## Determination of the biaxial strain in the (001) plane at which TaNb4N5 (Amm2) attains a given volume per atom

The volume per atom of TaNb4N5 (Amm2) is to be brought to 11.043 Å³, with a tolerance of 0.030 Å³, by varying the biaxial strain in the (001) plane. All values are obtained from PET-MAD-S 1.6 calculations in UPET 0.3.1. The settings at which a calculation may be performed are restricted to -1.6, -0.8, 0, +0.8 and +1.6 %.

First, the calculation is carried out at 0 %. The result is 10.901 Å³.

The next setting is fixed by the observation that stretching a crystal usually gives it more volume. As the present value is too low, the run is made at +0.8 %. It gives 11.031 Å³. The required value, 11.043 Å³, is reproduced within the tolerance, and the search is concluded.